We searched 11 crystals that contain niobium for one with a density of states near the Fermi level of 0.71 states/eV per atom (within 0.02 states/eV per atom). Candidates were calculated one after another with PBEsol in Quantum ESPRESSO 7.5. Values of volume per atom for all candidates were available from earlier calculations:

```
candidate          volume per atom (Å³)
Nb2Cu (P4/mmm)                     17.5
ScNbSi4 (F222)                     15.0
HfNb (P2_1/m)                      19.4
CaTaNb2O6 (Amm2)                   12.4
TiNbSiGe (Pmmm)                    15.5
TaNb4CN4 (P3m1)                    10.7
TiNb2MoN4 (P-3m1)                  10.2
Nb4As3C (Pmmm)                     16.4
ScNbNi2 (Pm)                       14.7
ZrNbTe2Se2 (P2/m)                  24.7
Sr2TiNbO6 (I4/m)                   12.3
```

Earlier results had shown that, for crystals that contain niobium, the volume per atom and density of states near the Fermi level mostly rise together, a larger volume per atom going with a higher density of states near the Fermi level. This informed the choice.

1. The first candidate was TiNb2MoN4, and its density of states near the Fermi level came out as 0.41 states/eV per atom.
2. This was too low, so a crystal with a larger volume per atom came next: ScNbNi2, whose volume per atom is 14.7 Å³. It gave 0.73 states/eV per atom.

So this was the crystal in question, found after two runs.